# A wanted Debye temperature among crystals of four elements

Here 11 crystals of four elements are searched for a Debye temperature of 203.2 K, within 10.0 K. SevenNet-l3i5 runs in SevenNet take them one after another.

Known from earlier calculations, the mean nearest-neighbour distance values of the candidates are as follows.

| candidate | structure | mean nearest-neighbour distance (Å) |
|---|---|---|
| Ti3VMn4B4 | Amm2 | 2.18 |
| CoIrSiGe | P2_1 | 2.33 |
| La2HgSnO6 | R-3 | 2.19 |
| Ni2PdPtGe4 | Pm | 2.43 |
| Zn2Pb2Se3S | Pm | 2.55 |
| Sr4InAuN2 | Amm2 | 2.69 |
| Sc2GaInO6 | P-6m2 | 2.05 |
| Al2Ga5InP8 | I-4 | 2.39 |
| MnFeNiPd | Pmmm | 2.60 |
| Hf2TaNb2C5 | R3m | 2.26 |
| PdPt2RuSi4 | Pm | 2.43 |

The choice rests on earlier results for crystals of four elements. There, the Debye temperature is mostly lower where the mean nearest-neighbour distance is larger.

Starting with MnFeNiPd gives 323.2 K. Above target, so Sr4InAuN2 is chosen for its larger mean nearest-neighbour distance of 2.69 Å. It yields 208.1 K. That matches 203.2 K within the tolerance, so this is the crystal.